Calculations with PET-OMat-S+D3(BJ), performed in UPET, are used to determine the biaxial strain in the (0001) plane at which MoTeSe (R3m) attains a density of 7.95 g/cm³, to within 0.03 g/cm³. The set of settings at which calculations were possible is limited to -2.4, -1.2, 0, +1.2 and +2.4 %.

The search begins at -1.2 %, where the value obtained is 7.85 g/cm³. The value obtained so far is too low. Since stretching a crystal usually lowers its density, the next run uses -2.4 %, which gives 7.97 g/cm³. Since this agrees with the target of 7.95 g/cm³ to within the tolerance, the search concludes after two runs.